### Selecting from crystals that contain mercury by formation energy

Problem: find one of 12 crystals that contain mercury with a formation energy of -0.469 eV/atom, allowing 0.020 eV/atom. Calculations use r2SCAN in the unnamed plane-wave code, one candidate at a time.

For all candidates, the mean atomic mass is available beforehand:

| candidate | structure | mean atomic mass (u) |
|---|---|---|
| Zn3HgTeS3 | Cm | 77.56 |
| Zn2Hg2SeS3 | P3m1 | 88.39 |
| Cd3Hg3Te2SeS3 | P31m | 114.11 |
| AuHg3 | Pm-3n | 199.69 |
| ZnCdHgTe3 | Imm2 | 126.86 |
| Cd2HgSeS2 | Cm | 94.75 |
| SrHgO2 | Pnma | 80.05 |
| ZnHgS2 | P6_3mc | 82.52 |
| Zn5HgSe2S4 | P3m1 | 67.81 |
| Ag2HgGeSe2S2 | Fmm2 | 88.88 |
| MgHg5S6 | Cm | 101.63 |
| AlAgHg2Te4 | I-42m | 130.80 |

For crystals that contain mercury, earlier results indicate that the formation energy is mostly higher where the mean atomic mass is higher. The choice of candidates follows this trend. Start with ZnCdHgTe3. The result is -0.430 eV/atom. The result exceeds the target. We therefore choose Cd3Hg3Te2SeS3, whose mean atomic mass is lower (114.11 u), and obtain -0.456 eV/atom. This crystal is the one sought, and the search ends.